The mean nearest-neighbour distance of WN (WC type) depends on the share of N replaced by P. We seek the setting that gives 2.3709 Å, within 0.0030 Å, using calculations with r2SCAN in VASP. Calculations are available only at the following settings: 0, 33.3, 66.7, 83.3 and 100 %.

Starting at 33.3 %, we obtain 2.2611 Å. Because the value is too low and its dependence on the setting is not yet known, a second run follows at 0 %. It gives 2.1970 Å. A linear estimate from the last two results places the target near 90 %. We therefore run at 83.3 %, the nearest setting available, and obtain 2.3790 Å. Since the target is bracketed by the runs at 33.3 % and 83.3 %, the next run is at 66.7 %, between the two. It gives 2.3707 Å. The result therefore meets the target within the tolerance. In total, four runs were needed.

We now collect the runs described above in a single table, keeping the order in which they were made.

```
share replaced (%)  mean nearest-neighbour distance (Å)
33.3                                             2.2611
0                                                2.1970
83.3                                             2.3790
66.7                                             2.3707
```